**Screening crystals that contain aluminium for a target minimum direct gap**

Among 14 crystals that contain aluminium, we want one with a minimum direct gap of 0.50 eV, accepting a deviation of up to 0.10 eV. The candidates are run one by one with PW91 in PySCF. Before these calculations, the structures had already been relaxed with PBEsol. The mean atomic mass is already known for each candidate and is listed in the table below.

| candidate | structure | mean atomic mass (u) |
|---|---|---|
| InAlSb2 | P3m1 | 96 |
| Al3GaSb4 | P-43m | 80 |
| ScAl2GaN4 | P-42m | 28 |
| BaAl2SnO6 | R32 | 41 |
| GaAl3As4 | P-43m | 56 |
| Al2GaN3 | P3m1 | 28 |
| YAl2GaN4 | P-42m | 34 |
| GaAlAs2 | P-4m2 | 62 |
| Al4SbAs2P | Pmm2 | 51 |
| BaZrAl2O6 | R32 | 38 |
| AlAs | wurtzite | 51 |
| InAlN2 | P3m1 | 42 |
| AlGa3P4 | Pmm2 | 45 |
| BaTiAl2O6 | R32 | 34 |

For crystals that contain aluminium, previous results suggest that the mean atomic mass and the minimum direct gap tend to move in opposite directions: a higher mean atomic mass mostly means a smaller minimum direct gap. The search makes use of this.

1. The first candidate is GaAlAs2, and its minimum direct gap comes out as 1.13 eV.
2. That is too high, so the next candidate should have a higher mean atomic mass. We chose Al3GaSb4, whose mean atomic mass is 80 u, and it gives 0.75 eV.
3. From a linear estimate through the last two points, the target corresponds to a mean atomic mass near 92 u. The closest candidate left is InAlSb2, at 96 u, which yields 0.44 eV.

This crystal is the one we were looking for, so the search stops here.